**Search among crystals that contain potassium for a target net spin moment per atom**

This page records a search among 12 crystals that contain potassium for a net spin moment per atom of 0.33 μB, within 0.01 μB. Each candidate is calculated in turn with PBE in CP2K 2026.2. The volume per atom of each candidate, known from earlier calculations, is listed in the table below.

| candidate | volume per atom (Å³) |
|---|---|
| K2MgCrF6 (I4/mmm) | 14.610 |
| KTiSeO (Pmm2) | 24.356 |
| K6CrIrF12 (R-3m) | 17.980 |
| K2MnTe2 (Ibam) | 37.192 |
| KTiSO (Pmm2) | 22.448 |
| K6CrRhF12 (R-3m) | 17.872 |
| KCrP2O7 (C2) | 15.736 |
| K2ReCl6 (Fm-3m) | 28.326 |
| KCrAs2O7 (C2) | 18.410 |
| KTiTeO (Pmm2) | 27.783 |
| K4MnZnTe4 (I222) | 36.659 |
| K2ReI6 (Fm-3m) | 42.893 |

For crystals that contain potassium, earlier results indicate that the net spin moment per atom is mostly larger when the volume per atom is larger. This trend was applied when selecting candidates. The first candidate is K6CrRhF12, for which 0.15 μB is obtained. The value lies below the target, and a candidate with a larger volume per atom is taken: KTiSeO (24.356 Å³), which gives 0.25 μB. Following a straight line through the last two results, a volume per atom of about 29.543 Å³ should fit. K2ReCl6, with 28.326 Å³, is the nearest remaining and gives 0.33 μB. The search ends with K2ReCl6, where 0.33 μB is found, after three runs in all.